This section looks for the strain along [001] under uniaxial stress at which MnCoNi3Pd3 (P4mm) has a mean nearest-neighbour distance of 2.572 Å. A deviation of 0.001 Å is allowed. The calculations use PBE in VASP 6.6.1. Runs are possible only at the following settings: -2, -1, 0, +1 and +2 %.

A first run is made at 0 %. It gives 2.569 Å. So far the result is too low. Since stretching a crystal usually moves its atoms apart, the next setting should be +1 %. The run with +1 % gives 2.572 Å. This value is close enough to 2.572 Å. No further runs are needed.